We search for the strain along [100] under uniaxial stress that brings the mean nearest-neighbour distance of Zr2HfNbO8 (Pmm2) to 2.0588 Å ± 0.0001 Å, using PBEsol in Quantum ESPRESSO. No settings other than -3, -1.5, 0, +1.5 and +3 % can be run.

A first calculation at 0 % returns 2.0583 Å.
Because stretching a crystal usually moves its atoms apart, a value that is too low points to +1.5 % as the next setting. That run gives 2.0585 Å.
A linear estimate from the last two points gives about +3.8 %. The closest setting available, +3 %, gives 2.0588 Å.
With the result this close to 2.0588 Å, within the tolerance, no further runs are needed. The search took three runs.

Table of all runs in chronological order:

| strain (%) | mean nearest-neighbour distance (Å) |
|---|---|
| 0 | 2.0583 |
| 1.5 | 2.0585 |
| 3 | 2.0588 |